Which biaxial strain in the (0001) plane gives ZnS (P6_3mc) a minimum direct gap of 2.16 eV, to within 0.02 eV? This is determined by calculations with PBE in SIESTA. Only the settings -1.5, 0, +1.5 and +3 % are available for runs.

Starting at -1.5 % gives 2.34 eV.
Too high at the extreme setting, so the next run moves inward. At 0 % the result is 2.31 eV.
Moving further the same way, to +1.5 %, gives 2.16 eV.
That meets the target of 2.16 eV. Search complete.